To see where the density of NdTaZnPbO6 (F-43m) comes to 9.280 g/cm³ within 0.050 g/cm³, I varied the pressure and calculated each case with PBE in VASP. Runs are possible only at 0, 5, 10, 15 and 20 GPa.

I started at 15 GPa and got 9.535 g/cm³. The value so far was too high. Since pressure raises the density, I knew which side to go to, and the next run at 5 GPa gave 9.056 g/cm³. From a linear estimate based on the last two results, the target should lie near 9.7 GPa. I ran the closest available setting, 10 GPa, and got 9.306 g/cm³. Close enough to the target, so I stopped here.

The table below collects the runs described above, in the order in which I made them.

| pressure (GPa) | density (g/cm³) |
|---|---|
| 15 | 9.535 |
| 5 | 9.056 |
| 10 | 9.306 |